The aim is to determine the strain along [11-20] under uniaxial stress for which WMoS4 (P-6m2) attains a density of 6.93 g/cm³, within a tolerance of 0.01 g/cm³. The calculations are carried out in UPET with PET-OMAD-S+D3(BJ). Calculations are available only at the following settings: -2, -1, 0, +1 and +2 %.

A first calculation at 0 % returns 6.88 g/cm³.

So far the result is too low. It is known that stretching a crystal usually lowers its density. The search therefore moves to −1 %, which yields 6.93 g/cm³.

This lies within the tolerance around the target of 6.93 g/cm³, and the search ends after two runs.